One of 10 crystals of space group P6/mmm that contain boron with a shear modulus of 253 GPa, within a tolerance of 3 GPa, is sought. The candidates are calculated in turn with PBEsol, using VASP 6.6.1. The formation energy of each candidate is known from earlier calculations and is listed in the table below.

| candidate | formation energy (eV/atom) |
|---|---|
| LaAg3B2 | 0.348 |
| HfB2 | -1.095 |
| HfTa3B8 | -0.808 |
| Hf3TiB8 | -1.086 |
| TaB2 | -0.704 |
| MgSc3B8 | -0.695 |
| ZrB2 | -1.082 |
| ScB2 | -0.886 |
| ScHf3B8 | -1.061 |
| TiB2 | -1.125 |

The choice is guided by a trend seen in earlier results for crystals of space group P6/mmm that contain boron: among them, a higher formation energy mostly goes with a lower shear modulus.

1. A value of 257 GPa results for HfB2, the first candidate.
2. A crystal with a higher formation energy is needed because the last value is too high. The choice falls on ScHf3B8 (formation energy -1.061 eV/atom), which gives 254 GPa.

This crystal meets the target of 253 GPa within the tolerance and is thus the one that was sought. The search required two runs.